Which of 13 crystals that contain selenium has a density of 4.88 g/cm³, within 0.20 g/cm³? The density is calculated for one candidate at a time with PBEsol in CP2K 2026.2.

The following table gives the mean atomic mass of every candidate, which is known in advance.

<table>
<tr><th>candidate</th><th>mean atomic mass (u)</th></tr>
<tr><td>Zn4SnSe5 (R-3m)</td><td>78</td></tr>
<tr><td>Lu4ZrSe4O4 (C2/m)</td><td>90</td></tr>
<tr><td>MgCdSeS (Pmm2)</td><td>62</td></tr>
<tr><td>PdSe2 (Pa-3)</td><td>88</td></tr>
<tr><td>Mg3SeO2 (P-3m1)</td><td>31</td></tr>
<tr><td>AgBiSe2 (R-3m)</td><td>119</td></tr>
<tr><td>ZnAl2Se4 (I-4)</td><td>62</td></tr>
<tr><td>Al2SeS (Pmn2_1)</td><td>41</td></tr>
<tr><td>SnSe2 (P6_222)</td><td>92</td></tr>
<tr><td>Cr3Ag3Te3Se2S (Cm)</td><td>88</td></tr>
<tr><td>KHgSe (C2/m)</td><td>106</td></tr>
<tr><td>Mg2GeSnSe6 (R3)</td><td>71</td></tr>
<tr><td>Ge5Se4O (I4/mmm)</td><td>70</td></tr>
</table>

For crystals that contain selenium, earlier results indicate that the density is mostly higher where the mean atomic mass is higher. The search uses this to decide which candidate to try.

The search begins with AgBiSe2, which gives 8.07 g/cm³. Because the value is too high, the search turns to Mg2GeSnSe6, which has a lower mean atomic mass (71 u). The calculation gives 4.90 g/cm³. That meets the target of 4.88 g/cm³ within the tolerance, and the search stops after two runs.